At which thickness of a film with (001) faces does the electron affinity of Na2S (Pnma) reach 1.90 eV, within 0.03 eV? Calculations with PBE+D4 in VASP answer this. A relaxation with PBEsol preceded these calculations and fixed the structures. Calculations are available only at the following settings: 4.2, 8.3, 12.5 and 16.6 Å.

At 4.2 Å, the result is 1.44 eV. The opening run took the outermost setting and fell short of the target. This leaves a single direction open. Moving to 12.5 Å gives 1.99 eV.

The target lies between the results at 4.2 Å and 12.5 Å, so 8.3 Å comes next. It gives 1.89 eV. The search is complete, since the result now meets the target of 1.90 eV within the tolerance. It used three runs.